## A crystal with a set Debye temperature, sought among crystals of space group Cm

Among 14 crystals of space group Cm, we seek one with a Debye temperature of 217.3 K (within 20.0 K). Candidates are calculated singly, with r2SCAN in the unnamed plane-wave code, until one meets this.

The table below lists the volume per atom of each candidate, taken from earlier calculations.

| candidate | volume per atom (Å³) |
|---|---|
| ZnCd2HgTe4 | 33.523 |
| GaInP2 | 22.867 |
| ZnCdTe2 | 31.741 |
| Si9Ge2Sn | 21.612 |
| Cu2HgSiTeSeS2 | 22.181 |
| AlB2SbAsP | 17.528 |
| Zr3HfSi8 | 16.609 |
| Sn4TeSe2S5 | 25.971 |
| AlGaInN3 | 12.269 |
| Si7Ge4Sn | 22.008 |
| Cd3HgTe2SeS | 31.093 |
| Al2GaCd3Bi3Te3 | 33.594 |
| W2PN3 | 11.008 |
| AlInP2 | 22.951 |

For crystals of space group Cm, previous results indicate that the Debye temperature is mostly lower where the volume per atom is larger. The search makes use of this when choosing the next crystal.

For the first candidate, W2PN3, the Debye temperature comes out at 579.6 K. The result is above the target. We therefore move to a larger volume per atom and take AlInP2 (22.951 Å³), which gives 394.4 K. As the result lies above the target, the next choice is Cd3HgTe2SeS, with a larger volume per atom of 31.093 Å³. It gives 163.1 K. As the result lies below the target, the next choice is Sn4TeSe2S5, with a smaller volume per atom of 25.971 Å³. It gives 251.6 K. This brings the search to a close after four runs. The target was 217.3 K, and the results indicate that the wanted crystal should have a volume per atom between 25.971 Å³ and 31.093 Å³. Since no untried candidate lies between these values, nothing further is computed. The best approach came from Sn4TeSe2S5, at 251.6 K.